Runs with MEAM in LAMMPS are used to determine the strain along [010] under uniaxial stress at which FeNi (C2/m) has a transverse strain of 0.8 %, within 0.1 %. The settings open to calculation are limited to -3, -1.5, +1.5 and +3 %.

The search begins at +1.5 %, which gives −0.4 %. At this stage the result is too low. It is known that a crystal that is stretched in one direction usually shrinks across it, so the search moved to −1.5 %, which gave 0.4 %.

A linear estimate from the last two runs puts the target at roughly −3.0 %. The closest setting available is −3 %, and it gives 0.8 %. As this is within the tolerance around the target, the search ends.